### Determination of the biaxial strain in the (001) plane giving a set volume per atom for Cu12Sn3Sb (Pmm2)

The biaxial strain in the (001) plane is sought at which the volume per atom of Cu12Sn3Sb (Pmm2) comes to 14.77 Å³, within 0.01 Å³. The volume per atom is calculated with PBE in VASP. Given: calculations can be carried out at -1.5, -0.75, 0, +0.75 and +1.5 % and at no intermediate or further setting.

The first run is at +0.75 % and gives 14.85 Å³. Result so far: too high. Known relation: stretching a crystal usually gives it more volume. Next setting accordingly: -0.75 %. Value: 14.69 Å³. A straight line through the last two runs reaches the target at about 0.00 %. The nearest available setting is 0 %, which gives 14.77 Å³. The result lies within the tolerance around the target 14.77 Å³. The search stops after three runs.